Worked exercise: using SevenNet-0 in SevenNet 0.13.0, determine the strain along [0001] under uniaxial stress for which the density of Sn2PbC3 (P3m1) equals 7.92 g/cm³ to within 0.01 g/cm³. The settings at which a run can be made are -3, -2, -1 and 0 %, and none besides.

The opening run is made at 0 %, and it returns 7.79 g/cm³. Our value is too low at this stage. Since stretching a crystal usually lowers its density, the next setting to try is -2 %, and it gives 7.88 g/cm³. A linear estimate from the last two runs puts the target at roughly -2.9 %. The nearest setting we can use is -3 %, and there the result is 7.92 g/cm³. The value is now close enough to 7.92 g/cm³, and no further runs are needed.